# Bulk modulus across crystals of space group P4/mmm: search for a target value

This search looks for a crystal with a bulk modulus of 134 GPa, within 6 GPa, among 14 crystals of space group P4/mmm. Each candidate in turn gets a PET-OMat-S calculation in UPET 0.3.1. From earlier calculations, the volume per atom of every candidate is already known:

<table>
<tr><th>candidate</th><th>volume per atom (Å³)</th></tr>
<tr><td>GaFe2Co</td><td>12.022</td></tr>
<tr><td>K2InAuI6</td><td>42.057</td></tr>
<tr><td>CoPdSi4</td><td>14.345</td></tr>
<tr><td>Cr2CoPd</td><td>12.152</td></tr>
<tr><td>Ta3W</td><td>17.629</td></tr>
<tr><td>Sc2V2CuPt</td><td>16.736</td></tr>
<tr><td>YCd4SbO4</td><td>18.529</td></tr>
<tr><td>MnFe2Pt3</td><td>14.290</td></tr>
<tr><td>Zr3Mn</td><td>19.573</td></tr>
<tr><td>MgHgS2</td><td>20.012</td></tr>
<tr><td>Zn2Fe3Ni5</td><td>11.555</td></tr>
<tr><td>Mn2GaRh</td><td>14.232</td></tr>
<tr><td>CaCdSn2</td><td>26.302</td></tr>
<tr><td>LaSnPb2</td><td>29.917</td></tr>
</table>

The choice follows a trend in earlier results for crystals of space group P4/mmm: where the volume per atom is larger, the bulk modulus is mostly lower. The search begins with Zn2Fe3Ni5. Its bulk modulus comes out at 161 GPa. This is too high, so the next candidate has a larger volume per atom: CoPdSi4, at 14.345 Å³. It gives 132 GPa. With this result, the crystal matches the target, and the search finishes.